Al3GaO6 (R3): choice of share of Al replaced by Sc for a target density

For Al3GaO6 (R3), the share of Al replaced by Sc is varied until the density comes within 0.008 g/cm³ of 4.343 g/cm³. All runs use PBE in VASP. The settings that can be computed are 0, 33.3, 66.7 and 100 %.

The first calculation is done at 0 %. It gives 4.513 g/cm³. The first run sat at the edge of the available settings. It came out too high. Settings on only one side are left to try. The run with 66.7 % gives 4.446 g/cm³. The last step went the right way but not far enough. The next run is at 100 %, further on. It gives 4.343 g/cm³. That is within the allowed distance from 4.343 g/cm³. The search is complete.

Runs, in the order performed:

```json
[
  {"share replaced (%)": 0, "density (g/cm³)": 4.513},
  {"share replaced (%)": 66.7, "density (g/cm³)": 4.446},
  {"share replaced (%)": 100, "density (g/cm³)": 4.343}
]
```